# Target refractive index of MgSe (NiAs type) and the share of Se replaced by S that yields it

For MgSe (NiAs type), we vary the share of Se replaced by S until the refractive index matches 2.241 within 0.006. All runs use r2SCAN+D4 in the unnamed plane-wave code. The available settings are limited to 0, 16.7, 66.7, 83.3 and 100 %.

We start at 100 % and obtain 2.222. Because the first run already sits at the end of the available range and its result is too low, the search continues on the one remaining side with 83.3 %, which yields 2.253. The search ends without a match. The neighbouring settings 83.3 % and 100 % bracket the target of 2.241, yet both results lie outside the tolerance. 83.3 % comes closest, at 2.253, and a straight line between the two results crosses the target near 90 %.